At which shear strain between [100] and [001] does the mean nearest-neighbour distance of Fe4Ni7Pt5 (P-4m2) come to 2.548 Å, within 0.003 Å? This is determined with PBEsol in the unnamed plane-wave code. Calculations are available only at 0, +1.5, +3 and +4.5 %.

We start at 0 %, which gives 2.563 Å.

The value from the first run, made at an extreme setting, exceeds the target. The search therefore moves to the settings on one side, starting with +3 %, which gives 2.529 Å.

A straight line through the last two runs reaches the target at about +1.3 %. The nearest available setting, +1.5 %, gives 2.547 Å.

The target of 2.548 Å is thus met within tolerance, after three runs.